# Finding the biaxial strain in the (001) plane that gives TiSi (Pnma) a target density

Runs with PET-OMat-S in UPET are to find the biaxial strain in the (001) plane at which the density of TiSi (Pnma) is 4.37 g/cm³, within 0.01 g/cm³. Settings other than -2.25, -1.5, -0.75 and 0 % cannot be run.

Run 1, at 0 %, gives 4.22 g/cm³. The value is too low. Since stretching a crystal usually lowers its density, the next setting is -0.75 %, which gives 4.27 g/cm³. By a linear estimate the target lies at about -2.25 %. Next run at -2.25 %, the nearest setting: 4.36 g/cm³. This is within tolerance, and the search ends after three runs.